# Looking through crystals that contain gallium for the right volume per atom

The task is to find which of 11 crystals that contain gallium has a volume per atom of 15.214 Å³, within 0.700 Å³. We shall calculate the volume per atom with MACE-MPA-0 in MACE, taking one candidate after another.

We can make use of the mean atomic mass, which is known for every candidate and given in this table.

```
candidate	structure	mean atomic mass (u)
YGa5N6	Cm	43.5
GaIn2W2C	Amm2	113.2
GaIn2Sb3	C222	110.8
V2Ga2Fe3Co	R3m	58.5
La2AlGaNi8	P-6m2	70.3
GaBSbN	Pmn2_1	54.1
GaAl3As4	R3m	56.3
Sc2GaN3	I4/mmm	33.6
GaBi	R-3m	139.4
Al3GaS6	R3	34.3
AlGa2InSb2As2	Pm	84.3
```

A helpful pattern from earlier results on crystals that contain gallium is that a higher mean atomic mass usually comes with a larger volume per atom. We follow it when choosing. Our first calculation is for YGa5N6, and it gives 12.562 Å³. Too low. Following the rule of thumb, we move to a higher mean atomic mass and try GaBSbN (54.1 u), which gives 15.350 Å³. The result is near enough to 15.214 Å³, and this crystal is the one we wanted.